Target: a mean nearest-neighbour distance of 2.10 Å ± 0.04 Å, sought among 10 crystals of space group I4/mmm. Each candidate is a separate RPBE calculation in SIESTA 5.4.2. The table below gives the known mean atomic mass for every candidate.

| candidate | mean atomic mass (u) |
|---|---|
| Hf2Cu | 140.2 |
| LiHf2 | 121.3 |
| TiAl2W | 71.4 |
| Nb2Se5 | 83.0 |
| Al3W | 66.2 |
| HfNi2Si2 | 70.4 |
| NaCuO | 34.2 |
| V2O5 | 26.0 |
| ZrH2 | 31.1 |
| ZnN2 | 31.1 |

Among crystals of space group I4/mmm, a higher mean atomic mass has mostly gone with a larger mean nearest-neighbour distance in earlier results. The search used this as a guide.

First candidate: TiAl2W, 2.78 Å.

With the result too high, the next choice is V2O5, which has a lower mean atomic mass (26.0 u). The calculation gives 1.80 Å.

Draw a straight line through the last two results. It reaches the target near a mean atomic mass of 39.9 u. The closest remaining candidate is NaCuO (34.2 u), and it gives 2.07 Å.

That matches 2.10 Å closely enough, so the search stops after three runs.